**Screening crystals that contain selenium for a specified shear modulus**

Out of 9 crystals that contain selenium, I looked for one with a shear modulus of 19.5 GPa, within 1.0 GPa. Each candidate was calculated in turn using r2SCAN+D4 in VASP 6.6.1.

Values of the volume per atom from earlier calculations are available for all the candidates and are listed in the table.

| candidate | volume per atom (Å³) |
|---|---|
| As2Se3 (C2/m) | 24.25 |
| MgHgSe2 (P3m1) | 27.61 |
| Cd2SeS (P4/mmm) | 21.49 |
| Se3S (Im-3m) | 20.71 |
| BeSe (zinc blende) | 17.07 |
| CsKSe (half-Heusler) | 44.36 |
| CdSe (zinc blende) | 28.59 |
| BiSe (P-3m1) | 30.15 |
| ZnSe (zinc blende) | 22.45 |

The choice of candidates was guided by earlier results for crystals that contain selenium, in which a larger volume per atom is mostly accompanied by a lower shear modulus.

The first candidate is ZnSe, and its shear modulus comes out as 27.7 GPa. The value is above the target, so the next candidate has a larger volume per atom. This is CdSe (28.59 Å³), which gives 14.7 GPa. A linear estimate based on the last two results suggests a volume per atom of about 26.32 Å³. Of the remaining crystals, MgHgSe2 (27.61 Å³) lies nearest to this, and its result is 14.7 GPa. The value is below the target, so the next candidate has a smaller volume per atom. This is As2Se3 (24.25 Å³), which gives 19.7 GPa. This lies close enough to the target of 19.5 GPa, so the search ended with this crystal after four runs.